The target is an effective electron mass of 0.535 mₑ, within 0.008 mₑ. There are 8 crystals of space group Pn-3m that contain oxygen to choose from. Candidates are calculated one by one, using PBEsol in VASP 6.6.1. The band gap of every candidate is known from earlier calculations. Here they are.

\begin{tabular}{lr}
\hline
candidate & band gap (eV) \\
\hline
Na3LiO2 & 2.38 \\
NaLi3O2 & 3.82 \\
Rb3LiO2 & 1.07 \\
Li2O & 2.68 \\
KNa3O2 & 1.51 \\
Na2O & 0.64 \\
Cs3RbO2 & 1.60 \\
K3LiO2 & 1.61 \\
\hline
\end{tabular}

Among crystals of space group Pn-3m that contain oxygen, a larger band gap mostly goes with a larger effective electron mass. Earlier results show this. We use it to pick the next candidate.

Start with Cs3RbO2. The calculation gives 0.332 mₑ. That is too low. So the next crystal should have a larger band gap. The choice is NaLi3O2, with a band gap of 3.82 eV. It gives 0.542 mₑ. The value lies within the tolerance. The crystal we wanted has been found.